In this exercise I search 15 crystals that contain vanadium for a maximum zone-centre phonon frequency without LO shift of 158 cm⁻¹, within 20 cm⁻¹, calculating one candidate at a time with HSE06 in the unnamed code.

Earlier calculations give the mean nearest-neighbour distance for each candidate, as listed here.

```
candidate          mean nearest-neighbour distance (Å)
VS (NiAs type)                                   2.358
ScVN2 (R-3m)                                     2.101
VPt (Pmma)                                       2.652
NbVMo2 (F-43m)                                   2.707
V3MoN4 (P-6m2)                                   2.063
V3W (Fm-3m)                                      2.612
ZrV3C4 (Pm-3m)                                   2.138
V2GaC (R3m)                                      2.166
VAu3 (Cu3Au type)                                2.913
VPt (CsCl type)                                  2.715
V5Mo3 (P4/mmm)                                   2.611
V7Co (I4/mmm)                                    2.508
VRuGe (P-6m2)                                    2.518
V7Cu (I4/mmm)                                    2.511
VMo3 (Fm-3m)                                     2.677
```

In earlier results for crystals that contain vanadium, the mean nearest-neighbour distance and the maximum zone-centre phonon frequency without LO shift mostly move in opposite directions: a larger mean nearest-neighbour distance usually means a lower maximum zone-centre phonon frequency without LO shift. I let this guide the search.

1. My first calculation is for NbVMo2, which gives 291 cm⁻¹.
2. I need a lower value, so I go to a crystal with a larger mean nearest-neighbour distance. For VAu3, with 2.913 Å, I get 169 cm⁻¹.

With this result I have found the crystal I was looking for.